The biaxial strain in its plane at which GaTe (single layer) reaches the band gap I was after

At which biaxial strain in its plane does the band gap of GaTe (single layer) come to 1.245 eV, within 0.010 eV? I tried to answer this with WC calculations in FLEUR MaX-R8.1. The atomic positions and cells had been relaxed with PBE before I ran these calculations. The settings available to me were limited to -0.75, 0, +0.75 and +1.5 %.

The first calculation, at 0 %, comes out at 1.379 eV.

Since the value is too high and one run cannot show the direction, I added a run at +0.75 %. It gives 1.330 eV.

Fitting a straight line to the last two runs points to about +2.05 %. The nearest setting, +1.5 %, gives 1.238 eV.

This is within the tolerance, so the search is over.